Selecting from crystals of two elements by transverse speed of sound

Calculations with MACE-MPA-0 in MACE, one candidate at a time, are to find which of 11 crystals of two elements has a transverse speed of sound of 0.823 km/s within 0.100 km/s. The table gives the known mean atomic mass of each candidate.

```
candidate    structure  mean atomic mass (u)
MgRh         CsCl type                    64
CoPt           WC type                   127
AgBi3       Cu3Au type                   184
In3Au2           P-3m1                   148
BAs          rock salt                    43
CoCu5             C2/m                    63
TaP4            P4/mmm                    61
Cu2Pt3           P-3m1                   142
NbMo2             Fmmm                    95
ErAl2      cubic Laves                    74
LaMg         CsCl type                    82
```

Among crystals of two elements, a higher mean atomic mass has mostly come with a lower transverse speed of sound in earlier results, which guides the selection.

1. First, ErAl2 is calculated, giving 3.119 km/s.
2. Since the result lies above the target, the next candidate should have a higher mean atomic mass. The choice is AgBi3 (184 u), giving 0.791 km/s.

The result for AgBi3, 0.791 km/s, lies within the tolerance, and the search ends after two runs.